Search over pressure for a target minimum direct gap of KNaO (half-Heusler)

At which pressure does KNaO (half-Heusler) reach a minimum direct gap of 3.611 eV, within 0.080 eV? This is determined by calculations with PBE+D3(BJ) in CP2K. The permitted settings are 0, 5, 10, 15 and 20 GPa. No other values can be requested.

A first calculation at 10 GPa gives 3.005 eV. Too low. To find the direction, the next run is made at 20 GPa, giving 3.638 eV.

That lies within the tolerance, so no further runs are made. An exact value of 3.611 eV corresponds, by interpolation, to about 19.57 GPa.